Calculations at the PBEsol level with VASP 6.6.1 were used to find the biaxial strain in the (11-20) plane for which the strain normal to the plane of TiCo6Ge6 (P6/mmm) equals -1.24 % to within 0.10 %. The available settings are restricted to -2, -1, +1 and +2 %.

The first calculation, performed at +1 %, yielded -0.67 %. The value obtained so far was too high. Since a crystal that is stretched in a plane usually gets thinner across it, the search moved to +2 %, which gave -1.29 %. With this value, the target is reproduced within the tolerance, and the search was terminated.